For MnCd4S5 (R3m), we are looking for the biaxial strain in the (0001) plane that gives a volume per atom of 24.318 Å³ within 0.040 Å³. Each run is a WC calculation in SIESTA 5.4.2. The available settings are -3, -2, -1 and 0 %, and nothing in between can be run.

At −3 %, the starting point, the result is 23.544 Å³. So far the result is too low. Since stretching a crystal usually gives it more volume, we moved to −2 % next, and that gave 23.800 Å³.

From the last two points, a straight line hits the target at roughly 0.0 %. The closest setting on offer is 0 %, with a result of 24.305 Å³. With that inside the tolerance, we can stop. The search used three runs altogether.